# Selecting from crystals that contain hydrogen by effective hole mass

Which of the 8 crystals that contain hydrogen has an effective hole mass of 0.6 mₑ, within 0.1 mₑ? We calculate the effective hole mass of one candidate after another with rev-vdW-DF2 in VASP.

Earlier calculations provide the minimum direct gap for each of the candidates, which we collect in the table below.

| candidate | minimum direct gap (eV) |
|---|---|
| HSe (P4_12_12) | 2.4 |
| AgBiHN (R3m) | 1.2 |
| MgH2O2 (P-3m1) | 4.4 |
| MgGa2H8 (P-3m1) | 4.1 |
| Sn2H2Se (C2/m) | 1.0 |
| ScInH2F2 (R3m) | 1.3 |
| HCl (Cmc2_1) | 5.6 |
| CdH2O2 (P-3m1) | 2.0 |

Since earlier results for crystals that contain hydrogen show that a larger minimum direct gap mostly comes with a larger effective hole mass, we choose the next candidate with this in mind.

We start with CdH2O2 and obtain an effective hole mass of 1.2 mₑ.

That is too high, so the next candidate should have a smaller minimum direct gap: Sn2H2Se, with 1.0 eV, which gives 0.3 mₑ.

A straight line through the last two results puts the target at a minimum direct gap of about 1.3 eV. Of the candidates left, ScInH2F2 comes nearest with 1.3 eV, and it gives 0.6 mₑ.

This crystal satisfies the target of 0.6 mₑ, which ends the search.